# Finding the biaxial strain in the (001) plane that gives GaFe2As (P2_1) the mean nearest-neighbour distance we want

We now use VASP and LDA to find out at what biaxial strain in the (001) plane the mean nearest-neighbour distance of GaFe2As (P2_1) comes to 2.3119 Å, allowing a tolerance of 0.0005 Å. Only the following settings are available for the runs: -2, -1, 0, +1 and +2 %.

The first run, at +1 %, gives 2.3108 Å. At the moment the value is too low. It helps to recall that stretching a crystal usually moves its atoms apart. Following this, we choose +2 %, and the result is 2.3121 Å. This is within the tolerance, so the search ends here.